**Setting the band gap of SiC (R3m) by adjusting the shear strain between [11-20] and [1-100]**

Using r2SCAN+D4 in VASP, I searched for the shear strain between [11-20] and [1-100] at which SiC (R3m) has a band gap of 2.26 eV, within 0.01 eV. All calculations start from structures already relaxed with r2SCAN. Runs were only possible at 0, +0.75, +1.5 and +2.25 %, so the answer is limited to those points.

At +2.25 %, the first calculation comes out at 2.13 eV. With the first run at the end of the range already too low, the search could only move one way. Running +0.75 % gave 2.27 eV. That matches 2.26 eV within tolerance, so the search is done. Exactly 2.26 eV would fall at about +0.857 %, interpolated between the runs.